We searched 11 crystals that contain germanium for one with a minimum direct gap of 3.76 eV, to within 0.20 eV. Candidates were calculated one after the other with r2SCAN+rVV10 in the unnamed plane-wave code.

The following table lists the volume per atom of each candidate, taken from earlier calculations.

| candidate | volume per atom (Å³) |
|---|---|
| Ca2ZrGeO6 (Amm2) | 12.67 |
| Ge2BiSbTe5 (R3m) | 31.07 |
| Si4Ge (R3m) | 20.49 |
| MgGeO3 (R-3) | 9.63 |
| ZnGeSn2O4 (Pm) | 16.13 |
| PbGeO3 (R32) | 12.77 |
| GeSn3O8 (C2/m) | 11.27 |
| MgSiGe2O5 (P3m1) | 12.97 |
| Sc2GeTe4 (R-3m) | 29.10 |
| PbGeO3 (Cmcm) | 12.07 |
| GeO2 (C222_1) | 15.60 |

Earlier results for crystals that contain germanium show that those with a larger volume per atom mostly have a smaller minimum direct gap. We use this to guide the choice of candidates.

Starting with MgGeO3, we obtain a minimum direct gap of 5.02 eV.

Since the result is too high, we moved to a larger volume per atom and calculated GeO2 (15.60 Å³), obtaining 4.22 eV.

A linear estimate from the last two results places the target near a volume per atom of 19.03 Å³. The closest remaining candidate is Si4Ge, at 20.49 Å³, which gives 1.60 eV.

The linear estimate based on the last two results is a volume per atom of about 16.46 Å³. We therefore calculated ZnGeSn2O4, whose volume per atom of 16.13 Å³ is the closest among those left, and obtained 2.11 eV.

After four runs, the search was stopped without a match. Read together with the selection rule, the computed values point to a volume per atom between 15.60 Å³ and 16.13 Å³, but none of the remaining candidates lies in that range. Of all results, that of GeO2 came closest, at 4.22 eV.